## Finding the share of Ga replaced by Al that gives MgGa4CdO8 (F-43m) a chosen volume per atom

Using CP2K with PBEsol, we search for the share of Ga replaced by Al giving MgGa4CdO8 (F-43m) a volume per atom of 10.499 Å³, within 0.050 Å³. Only the settings 0, 25, 50, 75 and 100 % are available for runs.

First, at 100 %: 10.229 Å³. Starting from an extreme setting left just one direction open once the first value proved too low. Next in line is 75 %, which yields 10.470 Å³. The target of 10.499 Å³ is thus met within the tolerance after two runs.